Screening films that contain zinc by electron affinity

Among 13 films that contain zinc, we look for one with an electron affinity of 3.05 eV, to within 0.04 eV. Each candidate is calculated in turn, with PBE+D3(BJ) in SIESTA 5.4.2. The geometries come from an earlier relaxation with PBE. From earlier calculations we already know the band gap of each candidate:

| candidate | crystal structure | film | band gap (eV) |
|---|---|---|---|
| ZnCd2Se3(100) | I-4m2 | 8.5 Å | 1.61 |
| Mg2ZnCdO4(11-20) | R3m | 6.2 Å | 1.23 |
| Zn2SeS(11-20) | P3m1 | 7.9 Å | 2.63 |
| Mg3ZnO4(11-20) | R-3m | 6.0 Å | 1.46 |
| Mg2ZnTe2S(11-20) | P3m1 | 8.7 Å | 2.12 |
| Zn4CdTeS4(11-20) | R3m | 4.0 Å | 2.91 |
| ZnSiN2(010) | Pna2_1 | 6.3 Å | 2.45 |
| MgZnSe2(10-10) | P6_3mc | 10.8 Å | 1.91 |
| ZnS(11-20) | R3m | 5.8 Å | 3.03 |
| MgZnO2(11-20) | R-3m | 7.6 Å | 0.72 |
| Zn3CdS4(11-20) | P3m1 | 3.9 Å | 3.08 |
| ZnCdTe2(11-20) | P3m1 | 9.0 Å | 1.95 |
| ZnCd2Te3(100) | I-4m2 | 9.1 Å | 1.62 |

Earlier results for films that contain zinc show that those with a larger band gap mostly have a smaller electron affinity. We use this to guide the choice.

The first candidate, MgZnSe2(10-10), comes out at 3.90 eV. That is too high, so next we take a crystal with a larger band gap: Zn3CdS4(11-20), whose band gap is 3.08 eV. It gives 2.99 eV. Drawing a straight line through the two latest results, we expect the target near a band gap of 3.00 eV. We take ZnS(11-20) (3.03 eV) and get 2.99 eV. Since the result is below the target, we pick Zn4CdTeS4(11-20), with a smaller band gap of 2.91 eV. Result: 3.09 eV. That is within the tolerance, so the search is over.